### Search for the share of Hg replaced by Be that yields a target density in HgTe (zinc blende)

This search addresses the share of Hg replaced by Be at which HgTe (zinc blende) attains a density of 5.55 g/cm³ (tolerance 0.20 g/cm³), using UPET 0.3.1 at the PET-OMAD-S level. Runs could be performed at 0, 25, 75 and 100 % only.

The search is started at 100 %, where 5.13 g/cm³ is obtained.

The value from the first run at an extreme setting was found to be too low, which left settings on one side only. 75 % was taken next and gave 6.13 g/cm³.

No setting meets the tolerance. The neighbouring settings 75 % and 100 % give results either side of the target of 5.55 g/cm³, but neither lies close enough. The nearer is 100 %, with 5.13 g/cm³, and a straight line between the two results reaches 5.55 g/cm³ at about 90 %.